Locating a target density for TiNb2Re (P2/m) by scanning the biaxial strain in the (001) plane

At which biaxial strain in the (001) plane does TiNb2Re (P2/m) attain a density of 10.866 g/cm³, within 0.020 g/cm³? PET-OMAD-S calculations in UPET address this. We considered exclusively the values -2.4, -1.2, 0, +1.2 and +2.4 %.

The first run, at 0 %, gives 10.759 g/cm³. The value so far is too low. Since stretching a crystal usually lowers its density, the next run uses -1.2 % and gives 10.867 g/cm³. Agreement with the target of 10.866 g/cm³ is within the tolerance, which concludes the search after two runs.